## Pressure as a route to a target mean nearest-neighbour distance in PtSi (Pnma)

The aim is to find the pressure at which PtSi (Pnma) has a mean nearest-neighbour distance of 2.405 Å, within 0.002 Å. Each run is an r2SCAN calculation in the unnamed plane-wave code. The search is limited to the settings 0, 3, 6 and 12 GPa, since runs are possible there and nowhere else.

The first run, at 6 GPa, gives 2.408 Å.

The current result is too high, and pressure usually brings the atoms closer together. The search therefore continues with 12 GPa, which gives 2.400 Å.

The target of 2.405 Å falls between two neighbouring settings, 6 GPa and 12 GPa. Neither result is close enough. The closer of the two is 6 GPa, which gives 2.408 Å. Drawing a straight line between the results, the target corresponds to about 8.3 GPa.